Calculations at the PBEsol level in VASP are used here to find, one by one, which of 11 crystals that contain hafnium has a formation energy of -3.0397 eV/atom, within 0.1000 eV/atom. From earlier calculations, volume per atom is already known for each candidate:

| candidate | structure | volume per atom (Å³) |
|---|---|---|
| HfSnSe2S2 | P1 | 21.4 |
| Hf2GeSnO8 | Cm | 13.5 |
| HfS2 | fluorite | 19.3 |
| BaHfC2 | R3m | 21.1 |
| HfGeO3 | P4mm | 13.4 |
| HfNiIr2Si4 | Pm | 14.8 |
| Hf3Nb3Si2 | R32 | 17.5 |
| ZrHfGe2O6 | P4/mmm | 13.5 |
| BaSc2HfO6 | P4/mmm | 12.7 |
| HfCoNiSi2 | C2/m | 13.1 |
| MgHfAl2O6 | Imm2 | 9.5 |

Guiding the choice is a rule from earlier results for crystals that contain hafnium: a larger volume per atom mostly comes with a higher formation energy.

The first candidate is Hf2GeSnO8, with a formation energy of -2.6036 eV/atom.

Too high. Next is BaSc2HfO6, whose volume per atom of 12.7 Å³ is smaller, with a result of -2.9832 eV/atom.

Here the result is within the tolerance around the target -3.0397 eV/atom, so this is the crystal sought.